Calculations at the MS2 level with GPAW were used to find the biaxial strain in the (001) plane for which the band gap of Cs2AlGaS4 (C2) equals 3.70 eV to within 0.01 eV. The available settings are restricted to -2.4, -1.2, 0, +1.2 and +2.4 %.

The first calculation, performed at 0 %, yielded 3.77 eV. A second run at -2.4 % was made to determine the direction, since the first value was too high. It yielded 3.83 eV. A linear estimate based on the last two results places the target near +2.8 %. The closest available setting is +2.4 %, at which 3.70 eV was obtained. The target is thus reached at +2.4 %, with 3.70 eV, after three runs in total.